### Looking through crystals of space group P-3m1 that contain phosphorus for the right density of states near the Fermi level

I went looking among 8 crystals of space group P-3m1 that contain phosphorus for one with a density of states near the Fermi level of 0.419 states/eV per atom (tolerance 0.005 states/eV per atom), running FLEUR with LDA on one candidate after another. The structures themselves come from an earlier relaxation with PBE. For guidance I used the known mean atomic mass of each candidate, given in this table.

\begin{tabular}{lr}
\hline
candidate & mean atomic mass (u) \\
\hline
VMnP2 & 42.0 \\
MnMoP2 & 53.2 \\
Nb4BPTe2 & 83.6 \\
CoMoP2 & 54.2 \\
Nb4BPS2 & 59.7 \\
FeMoP2 & 53.4 \\
HfMoP2 & 84.1 \\
TaMnP2 & 74.5 \\
\hline
\end{tabular}

The choice was guided by earlier results on crystals of space group P-3m1 that contain phosphorus: those with a higher mean atomic mass mostly have a lower density of states near the Fermi level.

1. The first crystal I calculated was TaMnP2, which gave 0.587 states/eV per atom.
2. The result exceeded the target, and a candidate with a higher mean atomic mass was chosen, HfMoP2 at 84.1 u. This gave 0.416 states/eV per atom.

So this is the crystal I was looking for, and I stopped after two runs.